## Ti2AuPd (Pmm2): finding the strain along [001] under uniaxial stress that gives the wanted volume per atom

At what strain along [001] under uniaxial stress does the volume per atom of Ti2AuPd (Pmm2) reach 15.698 Å³, within 0.007 Å³? We answer this with PBEsol calculations in VASP 6.6.1. The calculations can be done at -0.75, 0, +0.75 and +1.5 %. No other settings are available.

The first try is at 0 %, and it gives 15.597 Å³. The last value was too low. Since stretching a crystal usually gives it more volume, the right move is toward +0.75 %. The result there is 15.645 Å³. From the last two runs, a linear estimate puts the target at about +1.58 %. We take +1.5 %, the closest available. It gives 15.694 Å³. The search ends here, after three runs, since this result meets the target within the tolerance.